I wanted to find, among 12 crystals that contain sulfur, one with a band gap of 1.06 eV give or take 0.10 eV. Each candidate was calculated in turn with PBEsol in VASP. The mean atomic mass is already known for every candidate, as listed below.

```
candidate,mean atomic mass (u)
NbTeS (F-43m),84.2
Ga2CS (P3m1),45.9
CdHg2Te2S (Imm2),133.5
MgS (NiAs type),28.2
TaNbPb2S4 (P-6m2),102.1
Mg3SeS2 (Cm),36.0
MgHg2S3 (Pmn2_1),86.9
CuAsS2 (P-4m2),50.6
Pb4TeSe2S (P2_1/m),143.3
Mg4CdSe3S2 (I-4m2),51.1
Mg4PbSe2S3 (I4mm),55.9
Zn5CdS6 (R3m),52.6
```

In earlier results for crystals that contain sulfur, the ones with a higher mean atomic mass mostly had a smaller band gap, which is what I used here.

For CdHg2Te2S, my first candidate, the band gap is 0.00 eV.

To bring the value up, MgHg2S3 is chosen for its lower mean atomic mass (86.9 u). Result: 0.26 eV.

The value is too low, so Mg4PbSe2S3 is tried next for its lower mean atomic mass of 55.9 u. It gives 0.98 eV.

So this is the crystal I was looking for.